So, for Ba3Ti2TaO9 (P4/mmm), we're looking for the biaxial strain in the (001) plane where the in-plane stress comes out at 2.96 GPa, within 0.60 GPa. Each run is a MACE-MPA-0 calculation in MACE. Here the choice is fixed in advance: a run is possible at -2, -1, +1 and +2 % and at no other setting.

At -2 %, the first calculation comes out at -6.54 GPa. With the value too low, and given that more stretching needs more tensile stress, the next setting to try is +1 %. It gives 2.86 GPa. Close enough to 2.96 GPa, and the search ends after two runs.